# Screening crystals that contain lanthanum for a given density of states near the Fermi level

Using VASP with PBE, we calculate the density of states near the Fermi level of 12 crystals that contain lanthanum one by one until one comes to 0.252 states/eV per atom, within 0.050 states/eV per atom.

The table lists the volume per atom for each candidate, taken from earlier calculations.

| candidate | volume per atom (Å³) |
|---|---|
| LaPt2Si2 (P4/nmm) | 18.49 |
| Li3La (P4/mmm) | 26.85 |
| La2MgCrO6 (R-3) | 11.98 |
| LaPtGe (I4_1md) | 23.34 |
| LaFe2Ge2 (I4/mmm) | 17.39 |
| LaTiBi2O6 (R3) | 15.23 |
| La3Sn (Cu3Au type) | 32.10 |
| La2InAgSb4 (P-4m2) | 28.14 |
| KLaBi (I4/mmm) | 42.03 |
| La2VAlO6 (P4/mmm) | 11.56 |
| NaLaBi (I4/mmm) | 36.40 |
| La3Pb (Cu3Au type) | 32.97 |

Among crystals that contain lanthanum, a larger volume per atom has mostly gone with a higher density of states near the Fermi level in earlier results, and the search uses this as a guide.

First, La3Pb: the result is 1.461 states/eV per atom. Too high. The next choice is La2VAlO6, whose volume per atom of 11.56 Å³ is smaller, and its result is 0.229 states/eV per atom. This is within the tolerance, so this crystal is the one sought.